Using PBEsol in VASP 6.6.1, we search for the biaxial strain in the (001) plane at which the volume per atom of InAgAsCl (I2_12_12_1) equals 27.02 Å³ within 0.01 Å³. Runs are possible only at -1.5, -1, -0.5 and 0 %.

At 0 %, the first run gives 27.16 Å³. The value so far is too high. Since stretching a crystal usually gives it more volume, the next run used −1 %, which gave 27.02 Å³. That lies within tolerance of the target of 27.02 Å³. The search ends after two runs.